Finding the biaxial strain in its plane that gives ZrPtSe2S2 (single layer) a target film height

Which biaxial strain in its plane brings the film height of ZrPtSe2S2 (single layer) to 3.25 Å, give or take 0.01 Å? The answer comes from PBE calculations in VASP. At present, the runs are limited to 0, +0.8, +1.6 and +3.2 %.

Starting at +0.8 % gives a value of 3.22 Å. The value is below the target. With only one run, the direction is not yet known, so 0 % is tried next and gives 3.25 Å. With the target of 3.25 Å met within the tolerance, the search ends.